The search covers 9 crystals that contain tungsten and looks for a formation energy of −1.9503 eV/atom within 0.0500 eV/atom. Each candidate is calculated in turn with rev-vdW-DF2 in VASP 6.6.1.

The mean nearest-neighbour distance of every candidate is known from earlier calculations and is listed below.

```json
[
  {"candidate": "Ta2W2TeSe7", "structure": "P3m1", "mean nearest-neighbour distance (Å)": 2.5926},
  {"candidate": "TaWS4", "structure": "P-6m2", "mean nearest-neighbour distance (Å)": 2.4451},
  {"candidate": "TaWSe2S2", "structure": "P3m1", "mean nearest-neighbour distance (Å)": 2.5111},
  {"candidate": "ReWSe4", "structure": "P-6m2", "mean nearest-neighbour distance (Å)": 2.5397},
  {"candidate": "ZrWSe4", "structure": "P3m1", "mean nearest-neighbour distance (Å)": 2.6251},
  {"candidate": "CdWMoO6", "structure": "P-42_1m", "mean nearest-neighbour distance (Å)": 1.9516},
  {"candidate": "WMoTe3Se", "structure": "P3m1", "mean nearest-neighbour distance (Å)": 2.6751},
  {"candidate": "ZrW3Te4Se4", "structure": "P3m1", "mean nearest-neighbour distance (Å)": 2.6679},
  {"candidate": "WMoCl4O4", "structure": "Pm", "mean nearest-neighbour distance (Å)": 1.9791}
]
```

The choice is guided by earlier results for crystals that contain tungsten: a larger mean nearest-neighbour distance there mostly comes with a higher formation energy. First, Ta2W2TeSe7 is calculated. Its formation energy is −0.6045 eV/atom. Too high. A candidate with a smaller mean nearest-neighbour distance is next, CdWMoO6 (1.9516 Å), which gives −1.9201 eV/atom. The crystal therefore meets the target −1.9503 eV/atom, which completes the search.